We want the pressure at which the change in volume per atom of ZnSO4 (F-43m) reaches -3.65 %, within 0.20 %. PBE calculations in VASP 6.6.1 answer this. The runs exist for 1.5, 3, 4.5 and 6 GPa, and for no other settings.

We start at 4.5 GPa. The result is -5.36 %. We fall short of the target. A second run at 6 GPa shows the direction. It gives -6.81 %. Fit a straight line to the last two points. It predicts the target at about 2.7 GPa. At 3 GPa, the nearest setting, we obtain -3.76 %. This is close enough. We end the search here.

Read the table from top to bottom to follow the runs as they happened.

<table>
<tr><th>pressure (GPa)</th><th>change in volume (%)</th></tr>
<tr><td>4.5</td><td>-5.36</td></tr>
<tr><td>6</td><td>-6.81</td></tr>
<tr><td>3</td><td>-3.76</td></tr>
</table>